The question is which biaxial strain in the (0001) plane brings the density of BiFeO3 (R3c) to 8.663 g/cm³, within 0.020 g/cm³. Calculations with PBEsol in GPAW answer it. The set of possible settings is limited to -3, -2, -1 and 0 %.

First setting: 0 %. Result: 8.521 g/cm³. So far the result is too low. Since stretching a crystal usually lowers its density, the next setting is -1 %. It gave 8.611 g/cm³. A straight line through the last two runs reaches the target near -1.6 %. The nearest available setting is -2 %. It gives 8.704 g/cm³. No setting meets the target. The neighbouring settings -2 % and -1 % bracket 8.663 g/cm³. Neither result is within the tolerance. The closer one is -2 %, at 8.704 g/cm³. A straight line between the two reaches 8.663 g/cm³ at about -1.6 %.

All runs appear below in the order in which they were made.

| strain (%) | density (g/cm³) |
|---|---|
| 0 | 8.521 |
| -1 | 8.611 |
| -2 | 8.704 |